For Ga2GeS4 (R-3m), the pressure giving a density of 4.9 g/cm³, to within 0.1 g/cm³, was sought through a series of calculations with LDA in SIESTA. The available settings were limited to 0, 2, 4 and 8 GPa, and no runs were made at other values.

The first run, at 4 GPa, gave 4.7 g/cm³.

It was known that pressure raises the density. As the value was too low, 8 GPa was chosen next, and it gave 4.9 g/cm³.

The result lay within the tolerance around the target of 4.9 g/cm³, so no further run was made.